**Candidates from crystals of four elements for a required shear modulus**

The task is to pick out, from 10 crystals of four elements, a crystal whose shear modulus is 25.6 GPa within 2.0 GPa. Candidates are run one after another with SevenNet-0+D3(BJ) in SevenNet. From previous calculations, the formation energy of each candidate is as follows.

<table>
<tr><th>candidate</th><th>formation energy (eV/atom)</th></tr>
<tr><td>AlIn6As6P (Cm)</td><td>−0.21</td></tr>
<tr><td>Ti2BrN2Cl (Pmm2)</td><td>−1.63</td></tr>
<tr><td>Sc2SiGeO7 (C2/m)</td><td>−2.95</td></tr>
<tr><td>ZrHf2TiCl16 (P1)</td><td>−1.93</td></tr>
<tr><td>Sr2TaInO6 (P4/mmm)</td><td>−2.72</td></tr>
<tr><td>MgCdH4O4 (C2/m)</td><td>−1.47</td></tr>
<tr><td>Ca2HfSnO6 (C2/m)</td><td>−2.96</td></tr>
<tr><td>BaSrCuO3 (Imm2)</td><td>−2.11</td></tr>
<tr><td>GeSn3Se7S (Pm)</td><td>−0.39</td></tr>
<tr><td>Zn5Hg2Te6S (R3m)</td><td>−0.33</td></tr>
</table>

Past results for crystals of four elements: where the formation energy is higher, the shear modulus is mostly lower. Choosing candidates on that basis. Run 1: Sr2TaInO6, with a shear modulus of 72.3 GPa. The value is too high, so the next pick has a higher formation energy. Zn5Hg2Te6S, with −0.33 eV/atom, gives 11.0 GPa. The value is too low, so the next pick has a lower formation energy. MgCdH4O4, with −1.47 eV/atom, gives 24.9 GPa. This crystal meets the target of 25.6 GPa. Search ended after three runs.